The task is to bring the strain normal to the plane of AlNi (CsCl type) to 2.361 %, within 0.200 %, by changing the biaxial strain in the (001) plane. Each run is a revPBE calculation in GPAW 26.7.0. The available settings are -1.5, -0.75, +0.75 and +1.5 %. Runs at any other setting are not possible.

At +0.75 %, the first run gives −1.042 %. So far the result is too low. Because a crystal that is stretched in a plane usually gets thinner across it, the next setting is −1.5 %. It gives 2.278 %. That is within the tolerance, so the search stops here.